### Searching crystals that contain phosphorus for a target maximum zone-centre phonon frequency without LO shift

We search 11 crystals that contain phosphorus for one with a maximum zone-centre phonon frequency without LO shift of 1051.35 cm⁻¹ within 10.00 cm⁻¹, calculating the maximum zone-centre phonon frequency without LO shift with MACE-MPA-0+D3(BJ) in MACE 0.3.16 for one candidate at a time. The following table gives the volume per atom of each candidate as obtained in earlier calculations.

| candidate | structure | volume per atom (Å³) |
|---|---|---|
| In4SbAsP2 | R3m | 28.596 |
| Ga2In3As3P2 | R3m | 25.298 |
| Ga4SbAsP2 | P-42m | 22.762 |
| TaNbP2 | Imm2 | 15.043 |
| LaIn2PO6 | P-3m1 | 14.372 |
| MgAgPO4 | Cmcm | 11.340 |
| In5As3P2 | R3m | 27.560 |
| CuAsPCl | P3m1 | 18.235 |
| CaMg2BiP | P3m1 | 24.638 |
| RuP2 | Pnnm | 14.312 |
| K2Hg2SbP | P-6m2 | 30.079 |

We rely on earlier results for crystals that contain phosphorus, in which a larger volume per atom mostly accompanies a lower maximum zone-centre phonon frequency without LO shift, to select among the candidates.

The search begins with In5As3P2, which yields 328.33 cm⁻¹.

This is too low, so we turn to a crystal with a smaller volume per atom: RuP2, with 14.312 Å³, gives 444.12 cm⁻¹.

The value falls short of the target, and we choose MgAgPO4, whose volume per atom is smaller at 11.340 Å³. It gives 1046.49 cm⁻¹.

This crystal meets the requirement, and no further candidates need checking.